**Target band gap for Li2Te (antifluorite): search over strain along [001] under uniaxial stress**

The aim is to find the strain along [001] under uniaxial stress at which the band gap of Li2Te (antifluorite) reaches 2.973 eV, within 0.020 eV. This is determined by calculations with HSE06@PBE in GPAW. The calculations used structures previously relaxed with PBEsol. Runs can be performed at -4.5, -3, -1.5 and 0 %, and at no other setting.

The search starts at 0 %, with a result of 3.111 eV.
The first run used the extreme setting at one end of the available range, and its value was already too high. Only settings on one side of it could therefore bring the value down, and the next run used −1.5 %, which gave 3.009 eV.
The result approached the target without reaching it. The next run, at −4.5 %, continues in that direction and gives 2.811 eV.
Since the results at −4.5 % and −1.5 % bracket the target, a run is made at −3 %, which lies between them. It gives 2.909 eV.
Neither −3 % nor −1.5 % gives a result within the tolerance of the target value, although the target of 2.973 eV lies between their results and no setting lies between them. The best available result is 3.009 eV, at −1.5 %. By linear interpolation, the target would be reached near −2.0 %.